**Searching among crystals of space group P2/m for a crystal with a chosen formation energy**

The aim is to find which of 13 crystals of space group P2/m has a formation energy of -1.677 eV/atom, within 0.070 eV/atom, calculating one candidate at a time with PBEsol in Quantum ESPRESSO. Below, each candidate is listed with its known mean atomic mass.

```
candidate   mean atomic mass (u)
YSc7N8                      32.2
Co2PdRuSi8                  45.8
YSc4GaN6                    35.2
Co2PtRuSi8                  53.2
Li4YNbN4                    26.6
Li4LaNbN4                   31.6
Co2NiRuSi8                  41.9
TaVTe4                     123.7
Ga3SbAs2                    80.1
Co2CuAg3                    84.2
BiSb                       165.4
TiTaC2                      63.2
Ni5Pd3                      76.6
```

Among crystals of space group P2/m, a higher mean atomic mass has mostly gone with a higher formation energy in earlier results, and the choice here follows this.

Starting with YSc7N8, the calculation gives -2.050 eV/atom.

Too low. Next is Co2PtRuSi8, whose mean atomic mass of 53.2 u is higher, with a result of -0.491 eV/atom.

Joining the last two results by a straight line gives a mean atomic mass of about 37.2 u. YSc4GaN6, with 35.2 u, is nearest among those left and yields -1.671 eV/atom.

That matches -1.677 eV/atom closely enough, so the search stops after three runs.